### Finding a crystal with a specified maximum zone-centre phonon frequency without LO shift among crystals that contain silver

We screen 11 crystals that contain silver for a maximum zone-centre phonon frequency without LO shift of 172.96 cm⁻¹, with a tolerance of 6.00 cm⁻¹. Each calculation uses PBE+D3(BJ) in the unnamed plane-wave code and treats a single candidate. The table below lists the known mean atomic mass of each candidate.

| candidate | mean atomic mass (u) |
|---|---|
| Li3AgAuBr5 (Imm2) | 73 |
| AgSbBr4 (P3m1) | 92 |
| AgBiAsI (R3m) | 130 |
| Ga2Ag2Se3S (P3m1) | 78 |
| AgSbCl4 (P3m1) | 62 |
| YAgI2F2 (R3m) | 81 |
| AgBiSbI (R3m) | 141 |
| AgBiPI (R3m) | 119 |
| Ga2Ag2TeSe3 (P3m1) | 90 |
| AgRu3 (Cu3Au type) | 103 |
| Li3AgAuCl5 (Imm2) | 50 |

The choice of candidates follows a trend in earlier results for crystals that contain silver. There, a higher mean atomic mass mostly comes with a lower maximum zone-centre phonon frequency without LO shift. We start with Ga2Ag2TeSe3, which gives 254.35 cm⁻¹. The value lies above the target, so we move to a higher mean atomic mass. AgBiPI has 119 u and gives 248.56 cm⁻¹. The result is too high. We therefore pick a crystal with a higher mean atomic mass: AgBiSbI, at 141 u. It gives 151.23 cm⁻¹. The last two results define a straight line. It meets the target at a mean atomic mass of roughly 136 u. We take AgBiAsI (130 u), the nearest candidate left, and obtain 175.92 cm⁻¹. This crystal is therefore the one sought, and the search ends.